### Finding the pressure at which Zr2HfGeO8 (P-4m2) attains a target mean nearest-neighbour distance

Calculations with UPET at the PET-OMAD-S+D3(BJ) level were used to find the pressure for which the mean nearest-neighbour distance of Zr2HfGeO8 (P-4m2) lies within 0.0008 Å of 1.9896 Å. Only a fixed set of settings could be run, namely 0, 4, 8, 12 and 16 GPa.

The first run, at 0 GPa, gave 1.9980 Å. It is known that pressure usually brings the atoms closer together. Because the current value was too high, this pointed to 4 GPa as the next setting, and the run there gave 1.9939 Å. A linear estimate from the last two results puts the target near 8.2 GPa. I used the closest available setting, 8 GPa, which gave 1.9899 Å. This falls within the tolerance, and the search was complete.